For NbBr4 (C2/m), the aim is to find the biaxial strain in the (100) plane at which the minimum direct gap comes to 2.445 eV within 0.006 eV. Calculations with PBE0, carried out in VASP 6.6.1, settle the matter. The crystal structures used here had been relaxed beforehand with r2SCAN+D3(BJ). Only the settings 0, +1.5, +3 and +4.5 % are open to calculation, which means that the value in question has to be located within this fixed set.

We begin at 0 %, where the calculation gives 2.536 eV. The search began at an end of the available settings, where the result proved too high. With every remaining option on the opposite side, the natural next step was +3 %, and it produced 2.463 eV. Since the last step moved towards the target without reaching it, the setting is carried on to +4.5 %, which yields 2.433 eV. The search therefore stops here. The target value 2.445 eV lies between the results for the adjacent settings +3 % and +4.5 %, but both miss it by more than the tolerance allows. The better of the two is +4.5 %, with 2.433 eV, while a straight line through both results meets the target at approximately +3.9 %.